Which thickness of a film with (10-10) faces brings the mean nearest-neighbour distance of CdSe (wurtzite) to 2.6188 Å, give or take 0.0020 Å? The answer comes from r2SCAN calculations in VASP. Results are available for 3.8, 7.6, 11.4 and 15.2 Å, and nowhere in between.

Starting at 7.6 Å gives a value of 2.5860 Å. At this point the value is too low. To find out which way to go, a run at 15.2 Å is added, and it gives 2.6185 Å. With the target of 2.6188 Å met within the tolerance, the search ends.